This search concerns SiGeO4 (Cmmm): which biaxial strain in the (001) plane gives a minimum optical phonon frequency of 207.9 cm⁻¹, within 2.0 cm⁻¹? Each run is a rigid-ion Morse calculation in LAMMPS 22 Jul 2025. Only the settings -0.8, 0, +0.8 and +1.6 % are available, so the search is limited to these values.

The first run, at 0 %, gives 189.0 cm⁻¹. Too low so far. To learn which way to move, we add a run at −0.8 %, which gives 178.6 cm⁻¹. A linear estimate based on the last two runs gives +1.45 %. Next is +1.6 %, the closest available setting, with a result of 209.0 cm⁻¹. The value lies within the tolerance of the target, so no further runs are needed.